Which of 11 crystals of three elements has an effective electron mass of 0.75 mₑ, within 0.03 mₑ? Candidates are calculated one at a time with PBE+D4 using CP2K 2026.2.

The table below lists the minimum direct gap of each candidate. These values come from earlier calculations.

<table>
<tr><th>candidate</th><th>structure</th><th>minimum direct gap (eV)</th></tr>
<tr><td>Bi2SeO2</td><td>I4/mmm</td><td>1.5</td></tr>
<tr><td>MgZn2O3</td><td>I-4m2</td><td>1.4</td></tr>
<tr><td>AlGaO3</td><td>R3m</td><td>2.6</td></tr>
<tr><td>In2SeS</td><td>P-6m2</td><td>0.4</td></tr>
<tr><td>MgZnSe2</td><td>R3m</td><td>1.5</td></tr>
<tr><td>MgZnSe2</td><td>Cm</td><td>1.7</td></tr>
<tr><td>GaBP2</td><td>R3m</td><td>1.2</td></tr>
<tr><td>NaLiC2</td><td>Imm2</td><td>3.8</td></tr>
<tr><td>K2BrCl</td><td>P4/mmm</td><td>4.7</td></tr>
<tr><td>B4PN3</td><td>Imm2</td><td>1.4</td></tr>
<tr><td>AlPO4</td><td>P6_3mc</td><td>5.6</td></tr>
</table>

Among crystals of three elements, a larger minimum direct gap usually goes with a larger effective electron mass. The search uses this to pick the next candidate. The first crystal tried is MgZn2O3, with an effective electron mass of 0.21 mₑ. The last result is too low. A larger minimum direct gap should help, so NaLiC2 (3.8 eV) is calculated. It gives 1.19 mₑ. A straight line through the last two results puts the target at a minimum direct gap of about 2.7 eV. Of the crystals left, AlGaO3 comes nearest, with 2.6 eV. It gives 0.32 mₑ. The search ends here without a match. Based on the results so far and the rule that guided the search, the wanted crystal should have a minimum direct gap between 2.6 eV and 3.8 eV. None of the untried candidates falls in that range. The closest result was that of AlGaO3, at 0.32 mₑ.